This section describes a search among 13 crystals of space group Pmm2 for a volume per atom of 10.655 Å³, within a tolerance of 0.600 Å³. Each candidate was calculated in turn with r2SCAN as implemented in VASP. The mean atomic mass of every candidate is known in advance and is listed below.

| candidate | mean atomic mass (u) |
|---|---|
| KLaHf2O6 | 63.1 |
| PtIrWMo | 166.8 |
| TaGeSnC | 96.1 |
| ZnSnAsP | 72.5 |
| Ni3Cu3Sb2 | 76.3 |
| TiNbCu6 | 65.3 |
| Hg4Te2SeS | 146.1 |
| Hf2TiMoO8 | 52.4 |
| Al6Sb3As2P | 59.0 |
| TiNbN2 | 42.2 |
| CoNi2PdSi8 | 42.3 |
| TaNb3Sb4 | 118.3 |
| Au5PdSn2 | 166.1 |

Among crystals of space group Pmm2, a higher mean atomic mass mostly goes with a larger volume per atom, according to earlier results. This guides which candidate to try next. The first candidate is TiNbCu6, whose volume per atom comes out as 12.899 Å³. This is above the target, so we turned to Hf2TiMoO8, whose mean atomic mass of 52.4 u is lower. Its result is 10.432 Å³. This crystal therefore meets the requirement, and no further candidates need to be calculated.